For ZrO2 (I4_1/amd), the aim is to find the biaxial strain in the (001) plane at which the volume per atom comes to 14.77 Å³ within 0.03 Å³. Calculations with PET-OMat-S, carried out in UPET 0.3.1, settle the matter. Runs are possible at no settings other than -1.5, 0, +1.5 and +3 %, so the question can be answered only to within the spacing of this set.

We begin at 0 %, where the calculation gives 14.59 Å³. It is known that stretching a crystal usually gives it more volume. With the current value too low, this fixes the side on which the search must continue, and the run with +3 % returned 14.96 Å³.

A linear estimate from the last two results places the target at about +1.5 %, so the next run is made at +1.5 %, the closest setting available, and gives 14.77 Å³. That is close enough to 14.77 Å³, so no further run is needed.